## Locating the biaxial strain in the (0001) plane at which Zn6Te3SeS2 (P31m) attains a given in-plane stress

The aim was to find the biaxial strain in the (0001) plane for which Zn6Te3SeS2 (P31m) has an in-plane stress of 1.5 GPa, to a tolerance of 0.3 GPa. Calculations were carried out with Stillinger-Weber in LAMMPS. Runs are available at -1.6, -0.8, +0.8 and +1.6 % and at no other settings.

At +1.6 %, the initial run gave a value of 2.6 GPa. It is known that more stretching needs more tensile stress. With the current value too high, the search moved to −0.8 %, where the result was −1.7 GPa.

A linear estimate based on the last two runs places the target near +0.99 %. We therefore calculated at +0.8 %, the closest available setting, and obtained 1.4 GPa. The result is within the tolerance, and no further runs were needed. In total the search took three runs.